Which of 14 crystals that contain tellurium has a maximum atomic spin moment of 4.306 μB, within 0.100 μB? To answer this, the maximum atomic spin moment is computed for each candidate in turn, with PBE in VASP. Values of mean nearest-neighbour distance from earlier calculations are available for all candidates and are given below.

```
candidate                   mean nearest-neighbour distance (Å)
CrTeC (Pmn2_1)                                           2.0884
MnTe2 (Pa-3)                                             2.7534
MnNiTe2 (P-3m1)                                          2.7247
Fe4Te3Se (Fmm2)                                          2.4697
Na2PrTe2F (Cmmm)                                         2.8200
CrCdTe2 (R3m)                                            2.7507
LuFeTe3 (cubic perovskite)                               2.7878
CaMn3Te4 (P-3m1)                                         2.9142
CoPb2TeO6 (Fm-3m)                                        2.1497
FeAuTe2 (P-3m1)                                          2.7072
Co3PtTe4 (P2/m)                                          2.6263
MnCdTe2 (P312)                                           2.9447
MnZnTe2 (P312)                                           2.8745
MnGe4Te3Se2 (I4mm)                                       2.7912
```

For crystals that contain tellurium, a larger mean nearest-neighbour distance has in earlier results usually been accompanied by a larger maximum atomic spin moment. The next candidate was selected accordingly.

The first calculation, for CoPb2TeO6, yields a maximum atomic spin moment of 2.531 μB. This result is too low, so a crystal with a larger mean nearest-neighbour distance is taken next: Fe4Te3Se, with 2.4697 Å. It gives 1.913 μB. The result for Fe4Te3Se moved away from the target, contrary to the rule of thumb, so the mean nearest-neighbour distance does not alone determine the outcome. The search continues. Since the result is too low, CaMn3Te4 is chosen next for its larger mean nearest-neighbour distance of 2.9142 Å. Its calculated value is 4.042 μB. To raise the result, a candidate with a larger mean nearest-neighbour distance is selected: MnCdTe2 (2.9447 Å), giving 4.260 μB. As the result lies within the tolerance, the search ended with this crystal.